Question for this entry: at which thickness of a hydrogen-capped film with (11-20) faces does the ionisation energy of SiC (wurtzite) come to 5.938 eV (within 0.020 eV)? I answer it with HSE06@PBE runs in GPAW 26.7.0. The structures are not relaxed at this level. I took them from a PBEsol relaxation done beforehand. My runs have to be done at one of 4.6, 6.2, 7.7 and 9.2 Å.

The first run, at 7.7 Å, gives 5.789 eV.

The value is below the target. To find out which way to move, I ran 9.2 Å, which gives 5.703 eV.

Wrong direction. Next is 6.2 Å, on the other side, which gives 5.933 eV.

That matches 5.938 eV within tolerance. Done.